A hunt through crystals that contain antimony for a given minimum direct gap

Candidate by candidate, HSE06@PBE calculations in GPAW test 10 crystals that contain antimony for a minimum direct gap within 0.200 eV of 4.595 eV. The atomic positions and cell shapes are relaxed beforehand with r2SCAN. The mean atomic mass of every candidate is already known, as the table below lists.

| candidate | structure | mean atomic mass (u) |
|---|---|---|
| AlGa3InSbAs4 | Cm | 77.24 |
| GaAlSb2 | R3m | 85.06 |
| GaBSbAs | R3m | 69.30 |
| NaSbO3 | Pnma | 38.55 |
| Sr3Sb4 | Fdd2 | 107.13 |
| BSbO4 | P3_121 | 32.76 |
| Al6SbAs3P2 | Cm | 47.53 |
| K2TaSbO6 | Fm-3m | 47.69 |
| Bi3SbTe5Se | Cm | 146.57 |
| CsSbF6 | R-3 | 46.08 |

Earlier results for crystals that contain antimony show that those with a higher mean atomic mass mostly have a smaller minimum direct gap. This trend guides the choice of candidates.

The first candidate is Bi3SbTe5Se, and its minimum direct gap comes out at 0.832 eV. The result falls short. The next candidate, GaAlSb2, has a lower mean atomic mass of 85.06 u and yields 0.841 eV. Too low. We turn to NaSbO3, whose mean atomic mass is lower at 38.55 u, and obtain 2.992 eV. That is too low, so we pick a crystal with a lower mean atomic mass: BSbO4, with 32.76 u. It gives 4.439 eV. This crystal fits the target, and the search finishes after four runs.